## Adjusting biaxial strain in the (001) plane to obtain a given volume per atom for Co3Ir2 (Immm)

I want to find the biaxial strain in the (001) plane at which Co3Ir2 (Immm) has a volume per atom of 12.21 Å³, within 0.01 Å³. For this, I run CHGNet 0.3.0 calculations in the chgnet package. The set of settings I can compute is fixed to -2.25, -1.5, -0.75 and 0 %, and no other setting can be checked.

My first calculation is at 0 %, with a result of 12.30 Å³. The result so far is too high. Since stretching a crystal usually gives it more volume, I move to -1.5 %, which gives 12.15 Å³. I estimate the target at about -0.90 % with a straight line through the previous two runs. Running at -0.75 %, the nearest setting, I obtain 12.22 Å³. With this the target is met, and I close the search after three runs.